**Cu2B2SeS3 (C2): band gap against biaxial strain in the (001) plane**

The band gap of Cu2B2SeS3 (C2) should come to 1.47 eV, within 0.01 eV. Runs with LDA in VASP search for the biaxial strain in the (001) plane that gives it. Before these calculations, the crystal structures had been relaxed with r2SCAN. We can run at -2, -1, 0, +1 and +2 % only.

At 0 %, the first run gives 1.50 eV.

The result is too high. To find the direction, a second run is made at −1 %, which gives 1.47 eV.

With this result inside the tolerance, the search is complete.